# Picking out a crystal of wanted band gap from crystals of space group I-42m

Which of 14 crystals of space group I-42m has a band gap of 5.83 eV, within 0.20 eV? We calculate the band gap one candidate at a time with GLLB-SC in GPAW 26.7.0. Structural relaxation was done separately, with PBEsol.

Known values of mean atomic mass for all candidates:

\begin{tabular}{lr}
\hline
candidate & mean atomic mass (u) \\
\hline
MgZn3Te4 & 91 \\
GaAl3N4 & 26 \\
ZrSn3O8 & 48 \\
Zr3TiO8 & 37 \\
Ga3AlAs4 & 67 \\
HfAl2PbO6 & 54 \\
Zr3GeO8 & 40 \\
ZrHf3O8 & 63 \\
SrZr2PbO6 & 57 \\
In2CdSe4 & 94 \\
ScAl2BiO6 & 40 \\
ZnGa2Se4 & 74 \\
HfSn3O8 & 55 \\
AlGa3P4 & 45 \\
\hline
\end{tabular}

Earlier results for crystals of space group I-42m show that those with a higher mean atomic mass mostly have a smaller band gap. This guides the choice of candidates. We start with MgZn3Te4, which gives 2.44 eV. Since the result falls short, the next pick has a lower mean atomic mass: SrZr2PbO6 at 57 u, yielding 5.84 eV. That matches the target of 5.83 eV, and the search among crystals stops here.